We ask what strain along [100] under uniaxial stress brings the uniaxial stress of MgCuPCl (Pmm2) to 0.4 GPa, allowing a deviation of 0.1 GPa. The answer is sought through calculations with PBE in VASP. The calculations, however, can be carried out only at the settings -1.5, -0.75, +0.75 and +1.5 %, and the answer must therefore be sought among these values.

At −1.5 %, the starting point, the result is −0.8 GPa.

It is known that more stretching needs more tensile stress. With the current value too low, this fixes the side on which the search must continue, and the run with +0.75 % returned 0.4 GPa. That is close enough to 0.4 GPa, so no further run is needed.